We look for the strain along [100] under uniaxial stress that gives ZnCd3S4 (Cm) a transverse strain of −0.369 %, to within 0.090 %, using PBEsol in GPAW 26.7.0. We can run the calculations only at -2.4, -1.2, +1.2 and +2.4 %.

First run at +2.4 %: −0.858 %.
We know that a crystal that is stretched in one direction usually shrinks across it. With the value too low, the next setting is −1.2 %, and it returns 0.432 %.
A straight line through the last two runs reaches the target at about +1.0 %. The nearest available setting is +1.2 %, and it gives −0.430 %.
This meets the target of −0.369 %, so no further runs are needed.